Using VASP 6.6.1 at the PBEsol level, I search 14 crystals of space group Pmmm for a formation energy of −3.1763 eV/atom, with a tolerance of 0.1000 eV/atom, calculating one candidate at a time. For guidance, the table below gives the known mean atomic mass of each candidate.

| candidate | mean atomic mass (u) |
|---|---|
| HfVIrWO8 | 61.12 |
| GaCdCu | 81.89 |
| Cd4Fe4CO | 70.10 |
| ScInN2 | 46.95 |
| MgSnS2 | 51.78 |
| Au3Pd3Ir4 | 167.91 |
| TaAlCoRu | 91.98 |
| TiNbMo2N4 | 48.59 |
| CaCuTeO | 61.81 |
| Ti2Nb2PdSi3 | 59.03 |
| HfTi3O8 | 37.51 |
| SiGeSn2S8 | 49.55 |
| Mn2Ni5Pd | 63.72 |
| Mn2Ni3Pt3 | 108.90 |

Since earlier results for crystals of space group Pmmm mostly pair a higher mean atomic mass with a higher formation energy, I use the mean atomic mass to pick which candidate to try.

I start with CaCuTeO, whose formation energy comes out as −0.7171 eV/atom. The result exceeds the target. I therefore choose HfTi3O8, whose mean atomic mass is lower at 37.51 u, and obtain −3.2334 eV/atom. I therefore take this crystal as the one I was looking for, since its result meets the target within the tolerance. In total I made two runs.